# Searching over the pressure to reach a target mean nearest-neighbour distance for FeNi (P4/mmm)

In this example we wanted to know at which pressure the mean nearest-neighbour distance of FeNi (P4/mmm) reached 2.46 Å, within 0.01 Å. We answered this with EAM calculations in LAMMPS. We restricted ourselves to 0, 3, 6 and 9 GPa, because no calculations could be carried out at any other setting.

The first run, at 6 GPa, gave 2.48 Å. At this point the value was too high. We knew that pressure usually brings the atoms closer together, so we chose 9 GPa as the next setting, on the side that this pointed to. It gave 2.46 Å. Since this was close enough to the target of 2.46 Å, no further runs were needed.